Search over biaxial strain in the (110) plane for the strain normal to the plane of HfTi2Si2 (I4/mmm)

Target for HfTi2Si2 (I4/mmm): strain normal to the plane of 2.16 %, tolerance 0.20 %. The setting varied is biaxial strain in the (110) plane. Calculations use PET-OMat-S in UPET 0.3.1. The available settings are -2.4, -1.2, +1.2 and +2.4 %, and no others can be run.

The starting run, at +2.4 %, yields −1.87 %. As a crystal that is stretched in a plane usually gets thinner across it, a value that is too low calls for a step toward +1.2 %. That run gives −0.92 %. A straight line through the last two runs reaches the target near −2.7 %. Nearest available setting −2.4 % gives 2.21 %. This is within tolerance of the target, so the search ends.